This search looks among 9 antimony-doped crystals for one whose change in volume per atom is 2.5 % within 0.2 %, calculating candidates one by one with MACE-MPA-0+D3(BJ) in MACE.

The distance to the site's neighbours of each candidate is known from earlier calculations and is listed in the following table.

```
candidate   crystal structure                      defect  mean distance to neighbours (Å)
Ga2Se3                 I4_1md  Sb-doped, cell of 40 atoms                            2.677
SiGeO4                 P2_1/c  Sb-doped, cell of 36 atoms                            1.976
Pd3P2S8                 P-3m1  Sb-doped, cell of 26 atoms                            2.408
Ba2MgWO6                Fm-3m  Sb-doped, cell of 40 atoms                            2.220
GaIn7TeSe7               P3m1  Sb-doped, cell of 64 atoms                            2.796
ZnO                  wurtzite  Sb-doped, cell of 36 atoms                            2.190
CdSnP2                  I-42d  Sb-doped, cell of 32 atoms                            2.538
CaGeN2                  I-42d  Sb-doped, cell of 32 atoms                            2.035
MgTiAu2Ge2                R3m  Sb-doped, cell of 24 atoms                            2.985
```

Previous results for antimony-doped crystals suggest that their change in volume per atom mostly falls as the distance to the site's neighbours rises, being smaller where the distance to the site's neighbours is larger. This relation guided which candidates were tried.

The first calculation, for Sb-doped SiGeO4, yields 4.8 %.

This is too high, so a crystal with a larger distance to the site's neighbours comes next: Sb-doped CdSnP2, whose distance to the site's neighbours is 2.538 Å. It gives 0.1 %.

From the last two results, a linear estimate suggests a distance to the site's neighbours of about 2.251 Å. Among the remaining crystals, Sb-doped Ba2MgWO6 (2.220 Å) lies nearest and gives 4.5 %.

A straight line through the last two results puts the target at a distance to the site's neighbours of about 2.365 Å. Of the remaining candidates, Sb-doped Pd3P2S8 comes closest (2.408 Å), and it gives 2.4 %.

That places it within the tolerance, and the search concludes after four runs.